Which of 13 crystals that contain gallium has a mean nearest-neighbour distance of 2.4020 Å, within 0.0300 Å? Candidates are calculated one by one with SCAN in GPAW 26.7.0. The mean atomic mass is already known for every candidate:

| candidate | structure | mean atomic mass (u) |
|---|---|---|
| BaGa2H2 | P-3m1 | 56 |
| Ga2SbAs | R3m | 84 |
| GaBP2 | P3m1 | 36 |
| GaNi | CsCl type | 64 |
| LiGaTe2 | R-3m | 83 |
| GaN | rock salt | 42 |
| AlGa5As4P2 | Pmm2 | 61 |
| AlGaIn2N4 | P3m1 | 48 |
| Ga4AsN3 | P3m1 | 49 |
| SrGa2 | P6/mmm | 76 |
| AlGa2InAs4 | P-4m2 | 73 |
| GaBAsP | Pmm2 | 47 |
| KGaS2 | I-42d | 43 |

Among crystals that contain gallium, those with a higher mean atomic mass mostly have a larger mean nearest-neighbour distance, according to earlier results. The choice follows that.

A first run on AlGa2InAs4 returns a mean nearest-neighbour distance of 2.4828 Å. To bring the value down, the next candidate has a lower mean atomic mass: AlGa5As4P2 (61 u). It returns 2.4184 Å. This is the crystal that was looked for.